Which value of the biaxial strain in the (001) plane gives Hf2VN3 (P2/m) the wanted density

The aim was a density of 11.919 g/cm³ for Hf2VN3 (P2/m), within 0.030 g/cm³, by varying the biaxial strain in the (001) plane. Calculations used PBEsol in VASP. Only -2.4, -1.2, 0, +1.2 and +2.4 % are available as settings for the runs.

The run at 0 % gives 11.748 g/cm³. It is known that stretching a crystal usually lowers its density. The result so far was too low, so the next setting was -2.4 %. This gave 12.091 g/cm³. A straight line through the last two runs points to about -1.2 %. The run at -1.2 %, the nearest setting, gives 11.917 g/cm³. This meets the target within the tolerance. The search required three runs.